The aim here is to find the pressure at which Ge5Te3Se2 (R-3m) has a density of 6.159 g/cm³, within 0.010 g/cm³. The density was calculated with r2SCAN in VASP 6.6.1. The setting can take only the values 0, 0.5, 1, 1.5 and 2 GPa, and no other values were available for the calculations.

A first run at 0 GPa gives 6.061 g/cm³. At this point the value is too low. It is known that pressure raises the density. Following this, we chose 0.5 GPa, which gives 6.113 g/cm³. Fitting a straight line to the last two points gives an estimate of about 0.94 GPa. The next run is at the nearest available setting, 1 GPa, and gives 6.164 g/cm³. That result lies within the tolerance, so the search stops after three runs.